Finding the pressure that gives NbPCl (P-6m2) a chosen lattice parameter a

The task was to set the pressure so that NbPCl (P-6m2) had a lattice parameter a of 3.2140 Å, within 0.0040 Å. Calculations with PBE+D3(BJ) in GPAW answered it. The answer had to come from runs at 0, 1.5, 3 and 6 GPa. Those were the only settings allowed.

First we tried 0 GPa. That gave 3.2538 Å.

The current value was too high. The next step followed from the fact that pressure usually shortens the lattice parameters. We chose 3 GPa. It gave 3.2143 Å.

This lay within the tolerance of the target, so we stopped.